## Matching a required electron affinity within films with (001) faces

Among 13 films with (001) faces, one with an electron affinity of 6.1 eV, within 0.2 eV, is sought. Calculations use r2SCAN in the unnamed plane-wave code, one candidate per run.

For each candidate, band gap is already available from earlier calculations:

| candidate | crystal structure | film | band gap (eV) |
|---|---|---|---|
| SiGe(001) | C2/c | 7.2 Å, H-capped | 1.20 |
| PbS(001) | rock salt | 6.0 Å | 2.11 |
| ZrTiO4(001) | P2/c | 7.6 Å | 2.86 |
| ZnGeO3(001) | Pnma | 10.0 Å | 2.00 |
| LiAgF4(001) | P2_1/c | 8.1 Å | 1.51 |
| AuO(001) | C2/c | 5.1 Å | 0.30 |
| LaBiO4(001) | C2/c | 8.3 Å | 1.20 |
| Li2SO4(001) | P2_1/c | 7.9 Å | 6.55 |
| ScN(001) | rock salt | 15.8 Å | 0.33 |
| BaO(001) | rock salt | 13.7 Å | 2.51 |
| HfGeO4(001) | I4_1/a | 8.0 Å | 4.39 |
| AgIO4(001) | I4_1/a | 11.7 Å | 0.70 |
| Ge2SnO6(001) | C2/c | 5.3 Å | 1.76 |

The choice of candidate follows a trend seen in earlier results for films with (001) faces. There, a larger band gap mostly comes with a smaller electron affinity. First run: ScN(001), giving 3.4 eV. To raise the value, a crystal with a smaller band gap is taken: AuO(001), at 0.30 eV. Its result is 6.0 eV. This crystal satisfies the requirement, so no further candidates are checked. Total: two runs.